Finding the biaxial strain in its plane that gives GaTe (single layer) a target electron affinity

For GaTe (single layer), the electron affinity should come to 3.405 eV, within 0.008 eV. Calculations with HSE06@PBE in GPAW determine the biaxial strain in its plane needed. Before these calculations, the crystal structures had been relaxed with PBEsol. Calculations are available only at the following settings: -2.4, -1.2, 0, +1.2 and +2.4 %.

Starting at 0 %, the run gives 3.473 eV. The value is above the target, but the direction is not yet known, so we try -1.2 %. This gives 3.429 eV. The last two runs, joined by a straight line, point to about -1.9 %. The run at -2.4 %, the nearest setting, gives 3.387 eV. Between the neighbouring settings -2.4 % and -1.2 % the result passes the target value of 3.405 eV, but neither lies within the tolerance. The best available setting is -2.4 %, which gives 3.387 eV. Interpolating linearly puts the target at about -1.9 %.